**Which of the crystals that contain arsenic has the wanted volume per atom**

The aim is to find, among 11 crystals that contain arsenic, one with a volume per atom of 10.15 Å³, within a tolerance of 0.60 Å³. The calculations use SevenNet-0 in SevenNet and are done one candidate at a time.

The table below gives the mean atomic mass of every candidate, which is known beforehand.

```
candidate	structure	mean atomic mass (u)
Ga5Sb4As	Imm2	91.06
Mg4As2O9	P-3	26.07
Bi4AsTe4I	C2/m	154.81
SiSbAsO7	P6_3	33.68
Al4SbAs2P	R3m	51.31
KMg2Zn2AsO3	Amm2	37.93
Ga5Sb2As3	Imm2	81.69
In2AsP	Pmn2_1	83.88
LiRh2As	Heusler	71.92
Al2Ga2As3P	Fmm2	56.14
Sr2Ca2As2O	Imm2	60.18
```

The choice is guided by what earlier results show for crystals that contain arsenic: where the mean atomic mass is higher, the volume per atom is mostly larger as well. The search begins with Ga5Sb4As, and the result is 28.68 Å³. Since the result exceeds the target, the next choice is Mg4As2O9, whose mean atomic mass of 26.07 u is lower. It yields 10.20 Å³. This crystal is the one the search was for. It took two runs to find it.